### Tuning the transverse strain of GdAlGa2O6 (R3) through the strain along [0001] under uniaxial stress

The aim of this part of the work was to locate the strain along [0001] under uniaxial stress for which the transverse strain of GdAlGa2O6 (R3) equals 0.17 % within a tolerance of 0.03 %. The calculations were carried out with MACE-MPA-0 in MACE 0.3.16. Since runs are possible only at -1.5, -0.75, +0.75 and +1.5 %, the answer is restricted to these values.

Starting at -1.5 %, we obtain 0.30 %.

It is known that a crystal that is stretched in one direction usually shrinks across it. As the current result was too high, this pointed to -0.75 % as the next setting, and the run there gave 0.15 %.

The result is thus within the tolerance, and the search concluded after two runs in total.